Which of 10 crystals of three elements reaches a band gap of 3.75 eV? A deviation of up to 0.10 eV is accepted. The candidates are calculated one after the other, using LDA in the unnamed plane-wave code.

Earlier calculations give the formation energy for every candidate. The table lists them.

| candidate | structure | formation energy (eV/atom) |
|---|---|---|
| GaAlSb2 | Cm | -0.126 |
| Hf2CS2 | I4/mmm | -0.887 |
| LuTaO4 | P-4m2 | -3.432 |
| Ba3TiO5 | I4/mcm | -3.240 |
| ZrHfO4 | P2_1/c | -3.760 |
| MnRhP4 | P2/m | -0.701 |
| Hf4Co7Ge6 | Im-3m | -0.697 |
| Ba2I2O | Ibam | -2.569 |
| Ru2AsTe | Pmm2 | 0.092 |
| FeRuTe4 | P2/m | -0.321 |

Earlier results for crystals of three elements show a trend. Those with a higher formation energy mostly have a smaller band gap. This guides the choice of candidates.

GaAlSb2 is calculated first. It gives 0.40 eV. Too low. The next pick is ZrHfO4, whose formation energy is lower, at -3.760 eV/atom. It gives 3.71 eV. This crystal is the one sought. The search ends after two runs.